The search covers 11 crystals of four elements and seeks a maximum zone-centre phonon frequency without LO shift of 880.45 cm⁻¹, within 20.00 cm⁻¹, using SevenNet-0 in SevenNet for one candidate after another.

The table below lists the mean nearest-neighbour distance for each candidate, taken from earlier calculations.

| candidate | structure | mean nearest-neighbour distance (Å) |
|---|---|---|
| Cd2PbTe2Se | Imm2 | 2.8378 |
| NbCuWO6 | R3 | 1.9364 |
| LuScPCl | R3m | 2.6492 |
| Nb4Cr4CN3 | Amm2 | 2.0543 |
| Mg2Zn3Se2S3 | R3m | 2.4142 |
| Ti2FeCoSb2 | R3m | 2.5333 |
| Zr4Hf2B5C | P3m1 | 2.4070 |
| CoNi3Si2Ge2 | Pm | 2.3198 |
| TiTaSn2O6 | Fm-3m | 2.1715 |
| MoSn3TeS7 | R3m | 2.5380 |
| ZrHfSnS6 | P3m1 | 2.6727 |

Among crystals of four elements, a larger mean nearest-neighbour distance mostly goes with a lower maximum zone-centre phonon frequency without LO shift, according to earlier results. The search uses this to choose candidates.

A calculation for Zr4Hf2B5C, the first candidate, gives a maximum zone-centre phonon frequency without LO shift of 583.88 cm⁻¹. Too low. A candidate with a smaller mean nearest-neighbour distance follows, namely Nb4Cr4CN3 at 2.0543 Å, and yields 597.31 cm⁻¹. That is too low, so the next candidate has a smaller mean nearest-neighbour distance: NbCuWO6, with a mean nearest-neighbour distance of 1.9364 Å. It gives 885.01 cm⁻¹. This crystal is the one the search looks for, so the search stops here.